# The search for a given ionisation energy among films with (010) faces

Calculations with PBE in VASP 6.6.1 are used to find, among 14 films with (010) faces, a crystal with an ionisation energy of 4.34 eV, within 0.10 eV. The candidates are treated one at a time. The calculations were performed on crystal structures that had first been relaxed with PBEsol.

The band gap of each candidate is known from earlier calculations and is listed in the following table.

```
candidate       crystal structure                               film  band gap (eV)
SiGeO4(010)                  Cmmm                             12.3 Å          2.383
HfTiO4(010)              P2_12_12                             10.1 Å          2.872
Ta2O5(010)                   Pmmn                              6.5 Å          1.971
Si2Ge2Br(010)                   –  13 Å, H-capped, Br at the surface          0.314
PbSO3(010)                 P2_1/m                             10.6 Å          3.138
Li2AlGaO4(010)               C2/m                              4.3 Å          2.028
TlBiCl4(010)                 Cmmm                             20.2 Å          1.766
SiO2(010)                  Pna2_1                              7.1 Å          3.639
Bi4PClO4(010)                C2/m                              7.7 Å          1.047
V2O5(010)                    Pmmn                             17.5 Å          1.036
LiAg2Br3(010)                Cmmm                              8.4 Å          0.967
ZrHfO4(010)                    Pc                             15.1 Å          3.530
SrSiN2(010)                P2_1/c                              7.3 Å          1.857
LiAuTe4(010)                 P2/c                             13.1 Å          0.516
```

The choice of candidates draws on earlier results for films with (010) faces, which indicate that a larger band gap mostly goes together with a higher ionisation energy.

1. As the first candidate, Ta2O5(010) is calculated, yielding an ionisation energy of 5.57 eV.
2. Since the result exceeds the target, the next candidate is chosen with a smaller band gap. This is LiAg2Br3(010), with a band gap of 0.967 eV, and its calculation yields 4.93 eV.
3. The result is above the target, which points to a crystal with a smaller band gap. For LiAuTe4(010), with a band gap of 0.516 eV, the value obtained is 4.17 eV.

The guiding rule, applied to the results gathered so far, confines the band gap of the wanted crystal to the range from 0.516 eV to 0.967 eV. No candidate that remains untried lies in that range, and the search accordingly concludes after three runs. Of the crystals examined, LiAuTe4(010) came closest, with 4.17 eV.